# Screening crystals that contain carbon for a target density

This entry records a search among 15 crystals that contain carbon for one with a density of 12.341 g/cm³, within 0.400 g/cm³. Candidates are calculated one after another with PBE, using SIESTA. The table below gives the known mean atomic mass of every candidate.

```
candidate,mean atomic mass (u)
Ti2Mo2CN (I-4m2),52.3
Zr2CN (P-3m1),52.1
Ta3V2C5 (C2/m),70.5
Si5Ge2SnC4 (P3m1),37.7
Li4C2SO5 (C2),13.7
Hf2TiC2N (P-3m1),73.8
TaNbVC3 (P3m1),60.1
Si3C (P-4m2),24.1
WC (zinc blende),97.9
W6C5 (C2/m),105.7
Ti4GeSn2C (Pm),64.2
Si5Ge3C2 (I-4m2),38.2
KCaCO3F (P-6m2),22.6
Hf2Mo3SiCN3 (Imm2),72.7
HfTiBC (Pc),62.3
```

In earlier results for crystals that contain carbon, those with a higher mean atomic mass have mostly had a higher density. This trend, which holds for crystals that contain carbon, is used to guide the choice.

The first calculation, for Si3C, gives a density of 2.646 g/cm³. Too low, so WC is chosen next for its higher mean atomic mass of 97.9 u. Its result is 12.437 g/cm³. That matches the target of 12.341 g/cm³, and the search stops after two runs.